A target density of states near the Fermi level among crystals that contain nickel

To find a crystal with a density of states near the Fermi level of 0.548 states/eV per atom, within 0.030 states/eV per atom, among 10 crystals that contain nickel, we calculate the density of states near the Fermi level of the candidates one by one, with PBEsol in VASP. Before these calculations, the structures had been relaxed with a different method, PBE. The mean atomic mass is already known for each candidate, as listed below.

```
candidate   structure  mean atomic mass (u)
FeCo3Ni3Pt       P4mm                 75.48
Ni2SeS          P-6m2                 57.10
Ni2Pd2Pt3         R3m                130.78
TiNi2MoSi4       P2/m                 46.69
NiSi2        fluorite                 38.29
Cr3NiC4          Pmmm                 32.84
Al4NiCu        P4/mmm                 38.36
CrNiTe2         P-3m1                 91.47
MnFe2Ni3         P2/m                 57.12
Al5NiCu4           Cm                 44.78
```

Earlier results for crystals that contain nickel show that those with a higher mean atomic mass mostly have a higher density of states near the Fermi level, and this guides the choice.

For NiSi2, the first candidate, the density of states near the Fermi level is 0.306 states/eV per atom. That is too low, so we turn to a crystal with a higher mean atomic mass: Ni2SeS, whose mean atomic mass is 57.10 u. It gives 0.653 states/eV per atom. A straight line through the last two results puts the target at a mean atomic mass of about 51.41 u. Of the remaining candidates, TiNi2MoSi4 comes nearest (46.69 u), and it gives 0.500 states/eV per atom. The search closes here without finding the crystal. From what we have computed, and from the rule that steered us, its mean atomic mass ought to lie between 46.69 u and 57.10 u. There is, however, no remaining candidate in that range. Of everything tried, TiNi2MoSi4 came closest, with 0.500 states/eV per atom.